We looked for a crystal with a density of 5.51 g/cm³, within 0.10 g/cm³, among 9 crystals that contain tin. Each candidate was calculated in turn with AM05 in SIESTA.

The mean atomic mass of each candidate was already known and is listed in the following table.

| candidate | structure | mean atomic mass (u) |
|---|---|---|
| Ge5Sn2C | Pm | 76.6 |
| TaPt2SnTe8 | P2/m | 142.6 |
| LaZnSn | Ima2 | 107.7 |
| Y2AlSi2Sn | C2/m | 63.3 |
| Mg2SnO4 | Imma | 33.0 |
| SnPb2Se2S | Immm | 120.5 |
| V3SnO8 | Immm | 33.3 |
| Si7Sn9 | Cm | 79.1 |
| Mg2ZrSnO6 | P4/mmm | 35.5 |

Among crystals that contain tin, a higher mean atomic mass had mostly gone with a higher density in earlier results. The choice of candidates followed this trend.

For V3SnO8, the first candidate, the density was 5.32 g/cm³.

The value lay below the target. The next candidate therefore had a higher mean atomic mass: Y2AlSi2Sn, with 63.3 u, which gave 5.13 g/cm³.

Against expectation, the result for Y2AlSi2Sn lay further from the target, showing that the mean atomic mass was not all that counted. Further candidates followed. Since the result was too low, the search moved to Ge5Sn2C, a crystal with a higher mean atomic mass of 76.6 u. Its value was 5.44 g/cm³.

This crystal matched the target, and the search was complete after three runs.